We searched for the biaxial strain in the (10-10) plane that brought the in-plane stress of WMoB4 (R-3m) to 4.35 GPa, within 1.00 GPa, using PET-OMAD-S calculations performed with UPET. The grid of settings comprised -1.5, -0.75, +0.75 and +1.5 % only.

Starting at -1.5 %, we obtained -10.70 GPa.

The value obtained so far was too low. Since more stretching needs more tensile stress, the next run used +0.75 %, which gave 4.81 GPa.

This lay close enough to the target of 4.35 GPa, and the search stopped after two runs.

Interpolation between the runs placed exactly 4.35 GPa at about +0.683 %.